Among 13 crystals that contain nitrogen, one with a minimum direct gap of 5.7 eV, within 0.1 eV, is sought. The minimum direct gap is obtained with HSE06@PBE in GPAW 26.7.0, one candidate per run. The calculations use geometries relaxed earlier with PBEsol.

For each candidate, the mean atomic mass is available in advance:

```
candidate,structure,mean atomic mass (u)
Ga5C3N,P6_3mc,44.3
YInN2,P3m1,57.9
Ga3InN4,Pmn2_1,47.5
Mg4SbNCl2,I-4m2,38.0
YGa2BN4,Pm,36.9
Al4GaN5,Imm2,24.8
Mg4AsNCl2,I-4m2,32.1
Ca3AsN,Pnma,41.8
Al7BN8,Pm,19.5
Mg4ZrSi2SnN8,P1,29.7
Ga2B2PN3,Amm2,29.3
SiPb2N4,I-42d,71.2
Y4AlInN6,P3m1,48.5
```

The candidates are crystals that contain nitrogen. For such crystals that contain nitrogen, earlier results link a higher mean atomic mass with a smaller minimum direct gap in most cases. The choice relies on this link.

The first candidate is YInN2, with a minimum direct gap of 1.7 eV.

To bring the value up, Al7BN8 is calculated next, with a lower mean atomic mass of 19.5 u. It yields 5.7 eV.

The result matches the target of 5.7 eV within the tolerance, so this crystal is the one sought.